Which of 13 crystals that contain silicon has a band gap of 10.0 eV, within 0.3 eV? To answer this, the band gap was calculated for one candidate at a time with GLLB-SC in GPAW 26.7.0. All crystal structures were relaxed beforehand with PBE. The table that follows gives the mean atomic mass of each candidate, known in advance.

```
candidate      structure  mean atomic mass (u)
BaSrCaMgSi2O8       P3m1                 33.82
SiGeSnN4              Pm                 39.35
SiGe            wurtzite                 50.36
MgSiGeSnN4            P1                 37.47
SiO2               I-42d                 20.03
SiS2               I-42d                 30.74
Si13Ge3               Cm                 36.44
Si3Ge4Sn           P-4m2                 61.69
Si2Se3S               C2                 54.19
ZrSi2N4               Pm                 29.06
Si3Ge               P3m1                 39.22
Si4SnC5             P3m1                 29.11
Si6GeSn               Cm                 44.98
```

For crystals that contain silicon, earlier results indicate that the band gap is mostly smaller where the mean atomic mass is higher. This relation was used to choose candidates.

To begin, Si6GeSn is taken, giving a band gap of 0.6 eV.

Since the value falls short, a candidate with a lower mean atomic mass comes next. That is SiO2 (20.03 u), which gives 10.1 eV.

This crystal is therefore the one sought, and the search ends here.